Which of 15 crystals that contain tungsten has an elastic constant C11 of 555.53 GPa, within 20.00 GPa? The elastic constant C11 is calculated for one candidate at a time with PET-OMat-S in UPET 0.3.1.

The table below lists the formation energy of every candidate, taken from earlier calculations.

| candidate | formation energy (eV/atom) |
|---|---|
| Ti2Al9W (P4/mmm) | −0.228 |
| Ru2W (P-3m1) | 0.235 |
| TaNbW2 (F-43m) | −0.051 |
| CrW3Mo2N6 (R3) | −0.389 |
| Co6WMo (P4/mmm) | −0.026 |
| GaCoW2 (Heusler) | 0.383 |
| TaWMoN3 (R3) | −0.637 |
| VW2N3 (P-6) | −0.522 |
| W3Mo5N8 (P-3m1) | −0.420 |
| CdW6SnSe6 (P-6) | −0.149 |
| Ti2CrWC4 (R-3m) | −0.405 |
| Co2W (cubic Laves) | 0.018 |
| RuW7 (P-4m2) | 0.159 |
| V6WN7 (R-3) | −0.900 |
| TaW2MoCN3 (P3m1) | −0.475 |

Among crystals that contain tungsten, a higher formation energy has mostly gone with a lower elastic constant C11 in earlier results, and the search uses this as a guide.

The first candidate is RuW7, with an elastic constant C11 of 516.92 GPa.

The value falls short of the target. Next is Co2W, which has a lower formation energy (0.018 eV/atom), and it gives 379.99 GPa.

Contrary to the rule of thumb, Co2W took the value further from the target. The formation energy is evidently not the only factor, and the search goes on. Since the value is too low, the search turns to a lower formation energy, choosing CrW3Mo2N6 (−0.389 eV/atom). It gives 547.43 GPa.

This crystal is the one that was looked for, so the search ends after three runs.